At which thickness of a film with (11-20) faces does the surface energy of ZnSiN2 (R3m) reach 1.133 J/m² within 0.020 J/m²? Determined by calculations with PBE in SIESTA. Only the settings 4.6, 6.2, 7.7 and 9.2 Å are available for runs.

At 7.7 Å the value is 1.200 J/m². The value is too high, and the direction is not yet known. A second run at 4.6 Å gives 1.472 J/m². Wrong direction. Next 9.2 Å, on the other side: 1.130 J/m². That matches 1.133 J/m² within tolerance, and the search stops here, after three runs.